### Finding the strain along [001] under uniaxial stress that gives GeSe (Pnma) a chosen band gap

The task here is to find the strain along [001] under uniaxial stress that brings the band gap of GeSe (Pnma) to 0.59 eV, with a tolerance of 0.01 eV. The answer comes from calculations with MS2 using GPAW. Before these calculations, the structures had been relaxed with another method, rev-vdW-DF2. Calculations are available only at the following settings: -4.5, -3, -1.5 and 0 %.

We start at 0 % and obtain 0.73 eV. Since the first run already sat at one end of the range of settings and its value was too high, the remaining candidates all lie on one side of it. Of these, -3 % comes next, and it gives 0.57 eV. The target lies between the results at -3 % and 0 %, so the next run is at -1.5 %, between the two. It gives 0.63 eV. The target of 0.59 eV lies between the results for -3 % and -1.5 %, which are neighbouring settings, but neither result is within the tolerance. The closer of the two is -3 %, at 0.57 eV. A straight line between the two results reaches the target at about -2.5 %.